Among 9 crystals that contain silver, we look for one with a Debye temperature of 263.56 K, within 3.00 K. The Debye temperature is calculated with PET-OMAD-S using UPET, for one candidate after another. The following table lists the candidates together with their mean atomic mass, which is already known.

<table>
<tr><th>candidate</th><th>structure</th><th>mean atomic mass (u)</th></tr>
<tr><td>Al3InAg4</td><td>P-6m2</td><td>78.4</td></tr>
<tr><td>La4AlAgSn2</td><td>C2/m</td><td>116.0</td></tr>
<tr><td>InAgTeSe</td><td>P1</td><td>107.3</td></tr>
<tr><td>CuAg3Ge2S6</td><td>P1</td><td>60.4</td></tr>
<tr><td>Ag3Bi</td><td>Cu3Au type</td><td>133.1</td></tr>
<tr><td>Al2CuAgS4</td><td>I-42m</td><td>44.2</td></tr>
<tr><td>Ag3RhSn4</td><td>P2/m</td><td>112.7</td></tr>
<tr><td>Cu2Ag2TeSe</td><td>P4mm</td><td>91.6</td></tr>
<tr><td>TiTaAg2</td><td>P-6m2</td><td>111.1</td></tr>
</table>

In earlier results for crystals that contain silver, the mean atomic mass and the Debye temperature have mostly moved in opposite directions, so that a higher mean atomic mass usually means a lower Debye temperature. We follow this pattern when choosing the next candidate. The first candidate is La4AlAgSn2, with a Debye temperature of 195.08 K. Below the target: a lower mean atomic mass is needed, and Al3InAg4, at 78.4 u, gives 219.31 K. As the value falls short of the target, a crystal with a lower mean atomic mass is chosen next. This is Al2CuAgS4, at 44.2 u, and the result is 326.11 K. A linear estimate from the two most recent results suggests a mean atomic mass of roughly 64.2 u. The closest candidate left is CuAg3Ge2S6, at 60.4 u, which yields 229.16 K. After four runs, it is worth taking stock. The rule behind the search, together with the values computed so far, places the wanted mean atomic mass between 44.2 u and 60.4 u. None of the candidates left to try has a value in that interval, so the search stops at this point. Of the crystals computed, CuAg3Ge2S6 came closest, at 229.16 K.